This search looked for the share of Zn replaced by Be that brought the longitudinal speed of sound of ZnS (zinc blende) to 6.882 km/s, with a tolerance of 0.200 km/s, using PBEsol in VASP. The set of settings at which runs could be made was restricted to 0, 25, 50, 75 and 100 %.

At 25 %, the first run gave 5.952 km/s.

The value was below the target. Since one run gave no direction, a second run followed at 75 %, giving 7.438 km/s.

A straight line through the last two runs reached the target at about 56 %. The nearest setting available was 50 %, which gave 6.573 km/s.

The workflow stopped without success. Neither 50 % nor 75 %, adjacent among the available settings, gave a result within the tolerance, although the target of 6.882 km/s lay between them. 50 % was the closer, giving 6.573 km/s. A linear estimate put the matching setting at about 59 %.